Calculations with PBE, carried out in Quantum ESPRESSO for one candidate after another, are used to find which of 14 crystals that contain gallium has a maximum zone-centre phonon frequency without LO shift of 212.0 cm⁻¹ within 20.0 cm⁻¹. Values of the bulk modulus, known from earlier calculations, are available for all candidates and are gathered below.

```
candidate           bulk modulus (GPa)
GaInAs2 (P-4m2)                   53.9
GaN (wurtzite)                   174.4
Al5GaN6 (R3)                     190.3
GaB3P4 (P-43m)                   130.6
Ga3AlN4 (P3m1)                   179.2
Al2GaAs2P (I-4m2)                 69.9
Y3GaN4 (P-43m)                   117.0
AlGa2N3 (P3m1)                   179.8
GaAlAs2 (P3m1)                    64.1
AlGaAg2O4 (P-3m1)                143.3
GaP (R-3m)                        69.8
GaNi (CsCl type)                 152.4
AlGa2P2N (Imm2)                   98.8
Al2GaInSb4 (P-42m)                44.9
```

Previous results for crystals that contain gallium indicate that a higher bulk modulus mostly comes with a higher maximum zone-centre phonon frequency without LO shift. Candidates are chosen with this in mind. We begin with Al5GaN6, which gives 701.9 cm⁻¹. With the last value too high, GaInAs2 is taken next, as its bulk modulus (53.9 GPa) is lower. The calculation yields 224.5 cm⁻¹. With this result inside the tolerance, the search among the crystals stops here.